## Finding a crystal with the wanted effective hole mass among crystals of space group P3m1

The goal is an effective hole mass of 0.706 mₑ, within 0.020 mₑ, among 9 crystals of space group P3m1. We calculate candidates one by one with PW91 in ABINIT 10.8.3. All structures come from a prior relaxation with PBEsol. The following table gives the band gap of the candidates, taken from earlier calculations.

| candidate | band gap (eV) |
|---|---|
| GaAl3As4 | 1.085 |
| Mg2ZnCdS4 | 1.968 |
| GaAl3N4 | 3.353 |
| Al3GaSb4 | 0.450 |
| ScAlInN3 | 1.734 |
| Mg2ZnCdTe4 | 1.184 |
| Mg2ZnCdSe4 | 1.280 |
| Si5SnC6 | 0.742 |
| ScGaInN3 | 1.637 |

For crystals of space group P3m1, earlier results link a larger band gap to a larger effective hole mass in most cases, and we pick candidates accordingly.

Our first calculation, for Al3GaSb4, yields 0.138 mₑ. The value falls short, and Mg2ZnCdS4 (band gap 1.968 eV, which is larger) comes next, giving 0.593 mₑ. We need a higher result, so we take GaAl3N4, with a larger band gap of 3.353 eV. The calculation gives 0.716 mₑ. This is the crystal we look for, and no further candidates are needed.